Aim of this experiment: find, among 11 crystals that contain tantalum, one with a density of states near the Fermi level of 0.617 states/eV per atom (tolerance 0.020 states/eV per atom). Method: HSE06 in VASP, one candidate after the other. Structural relaxation was done beforehand, with r2SCAN. The table below lists the mean atomic mass of each candidate, which is already known.

| candidate | structure | mean atomic mass (u) |
|---|---|---|
| Ta3Ru | P4/mmm | 161.0 |
| BaTa2PbO6 | P4/mmm | 80.2 |
| TiTaCN | R3m | 63.7 |
| BaSrTa2O6 | P4/mmm | 68.3 |
| TaW | Fd-3m | 182.4 |
| Ta2WMoN4 | P3m1 | 87.2 |
| TiTaSn2O6 | Fm-3m | 56.2 |
| Ta2Al3Pt | R-3m | 106.3 |
| Ta3NbRu4 | I4/mmm | 130.0 |
| TaNbN2 | P-3m1 | 75.5 |
| ZrTa3Si3Ge | Pm | 98.9 |

To guide the choice, we rely on a trend seen in earlier results for crystals that contain tantalum: where the mean atomic mass is higher, the density of states near the Fermi level is mostly higher as well.

1. For ZrTa3Si3Ge, the first candidate, the density of states near the Fermi level is 0.379 states/eV per atom.
2. The value falls short of the target. A candidate with a higher mean atomic mass is Ta3Ru (161.0 u), and its result is 0.277 states/eV per atom.
3. The result for Ta3Ru moved away from the target, against the rule of thumb. So the mean atomic mass is not all that counts. We continue the search. Since we are below the target, we move to a higher mean atomic mass. TaW, at 182.4 u, gives 0.608 states/eV per atom.

That meets the target of 0.617 states/eV per atom, so the search stops with this crystal.